## Search for a target maximum zone-centre phonon frequency without LO shift among crystals of space group Pm

Calculations with PET-OMat-S+D3(BJ) in UPET were used to find which of 10 crystals of space group Pm has a maximum zone-centre phonon frequency without LO shift of 163.92 cm⁻¹, within 20.00 cm⁻¹. We calculated one candidate at a time.

Previous calculations give the bulk modulus of all candidates. They are summarised in the table that follows.

```json
[
  {"candidate": "Mg4Te2SeS", "bulk modulus (GPa)": 43.32},
  {"candidate": "ZrSn3Se5S3", "bulk modulus (GPa)": 35.06},
  {"candidate": "Al3Ga2InSb6", "bulk modulus (GPa)": 50.49},
  {"candidate": "Cd3Hg3Te4S2", "bulk modulus (GPa)": 42.96},
  {"candidate": "Al3Ga5Sb6As2", "bulk modulus (GPa)": 54.46},
  {"candidate": "BiSb3Te6", "bulk modulus (GPa)": 29.96},
  {"candidate": "Zn4TeSe2S", "bulk modulus (GPa)": 61.32},
  {"candidate": "Si5SnN8", "bulk modulus (GPa)": 169.18},
  {"candidate": "ScAlGa2N4", "bulk modulus (GPa)": 169.47},
  {"candidate": "Ga4SbAsP2", "bulk modulus (GPa)": 65.91}
]
```

In earlier results for crystals of space group Pm, crystals whose bulk modulus is higher mostly have a higher maximum zone-centre phonon frequency without LO shift. We rely on this trend when selecting candidates.

Mg4Te2SeS was calculated first and gave a maximum zone-centre phonon frequency without LO shift of 341.54 cm⁻¹.

With the result above the target, we turned to BiSb3Te6, whose bulk modulus of 29.96 GPa is lower. It yielded 158.81 cm⁻¹.

It is therefore the crystal that was looked for. The search required two runs.